## Crystals that contain oxygen: finding a match for a target density

Here we have 12 crystals that contain oxygen, and we want the one whose density is 2.33 g/cm³, within 0.20 g/cm³. We'll compute density candidate by candidate with PBE+D3(BJ) in Quantum ESPRESSO. What we do know up front is the mean atomic mass of every candidate:

```
candidate,mean atomic mass (u)
MgH2O2 (P-3m1),12
CaO2 (I4/mmm),24
Hg2GeO4 (Fddd),77
Au2Hg6SO3 (Pmm2),140
AgO2 (Cmcm),47
Li2Ag4O3 (P-3m1),55
ZnIn2SiO6 (P-6m2),42
La2O3 (P6/mmm),65
RbNaCl2O8 (R3m),26
GaAgH4O4 (P2/m),25
Zn3Cu3S5O (P3m1),47
Ba2H3NO6 (P-62m),32
```

Earlier results for crystals that contain oxygen show that those with a higher mean atomic mass mostly have a higher density. We can use that to guide the choice.

1. First up is Ba2H3NO6: 4.01 g/cm³.
2. The value being too high, the search turns to MgH2O2, which has a lower mean atomic mass (12 u). Its calculated value is 2.43 g/cm³.

That matches the target of 2.33 g/cm³ within the tolerance, so this crystal is the one we wanted.